Setting the band gap of NaHO (Cmcm) through adjustment of the pressure

This section determines, by HSE06@PBE calculations in GPAW 26.7.0, the pressure that brings the band gap of NaHO (Cmcm) to 5.580 eV with a tolerance of 0.050 eV. Note on method: the structures were relaxed with PBE ahead of, and independently of, the calculations reported here. The available runs are restricted to 0, 1.5, 3 and 6 GPa.

Run one is made at 0 GPa and gives 4.577 eV. Next is 1.5 GPa, which gives 4.807 eV. It was chosen because the first run, at an extreme of the range, gave a value below the target, so only one side of the range was left to search. A straight line through the last two runs reaches the target at about 6.5 GPa. The nearest available setting is 6 GPa, which gives 5.614 eV. This run, at 6 GPa, gives 5.614 eV, which is close enough to 5.580 eV. The search took three runs.